The task is to find, among 12 gallium vacancies in crystals that contain sulfur, one whose defect formation energy is 2.26 eV within 0.09 eV. Calculations use PBEsol in GPAW, one crystal at a time.

For each candidate, the outward shift of the neighbours from earlier calculations is as follows.

```
candidate   crystal structure                                                            defect  mean outward shift of neighbours (Å)
Ga2SeS                      –        Ga vacancy (next to 1 Ga and 3 S), sheet, cell of 35 atoms                                 −0.62
Ga4TeSeS2                   –  Ga vacancy (next to 1 Ga, 2 S and 1 Te), sheet, cell of 31 atoms                                 −0.31
AgGaS2                  I-42d                                      Ga vacancy, cell of 31 atoms                                 −0.11
LiGa2CuS4               I-42m                                      Ga vacancy, cell of 31 atoms                                 −0.18
GaS                         –                               Ga vacancy, sheet, cell of 35 atoms                                 −0.30
Ga2CS                     R3m                        Ga vacancy (3-fold site), cell of 27 atoms                                  0.30
MnGa2S4                   I-4                        Ga vacancy (site 1 of 2), cell of 34 atoms                                  0.04
CsGaS2                   C2/c                                      Ga vacancy, cell of 31 atoms                                 −0.08
LiGaS2                   P3m1                                      Ga vacancy, cell of 35 atoms                                 −0.19
Ga8Se5S3                    –                 Ga vacancy (site 1 of 8), sheet, cell of 31 atoms                                 −0.31
AlGa5Se3S3                  –  Ga vacancy (next to 1 Al, 2 S and 1 Se), sheet, cell of 35 atoms                                 −0.41
GaInSeS                     –                               Ga vacancy, sheet, cell of 35 atoms                                 −0.61
```

Earlier results for gallium vacancies in crystals that contain sulfur show that those with a larger outward shift of the neighbours mostly have a higher defect formation energy. This guides the choice here.

Calculated first, the Ga vacancy in Ga8Se5S3 has a defect formation energy of 2.64 eV. Too high, so next is the Ga vacancy in AlGa5Se3S3, with its smaller outward shift of the neighbours (−0.41 Å). It comes out at 2.27 eV. This is the crystal that was sought, and the search ends.